We sought the strain along [010] under uniaxial stress at which SiGeN2O (Cc) had a transverse strain of 0.113 %, within 0.020 %, and answered the question with MACE-MPA-0+D3(BJ) in MACE. No settings other than -2, -1, +1 and +2 % could be used for the runs.

Starting at +1 %, the calculation gave -0.133 %. The value obtained so far was too low. Since a crystal that is stretched in one direction usually shrinks across it, the next run used -1 %, which gave 0.111 %. This lay within the tolerance of the target, and the search ended there after two runs.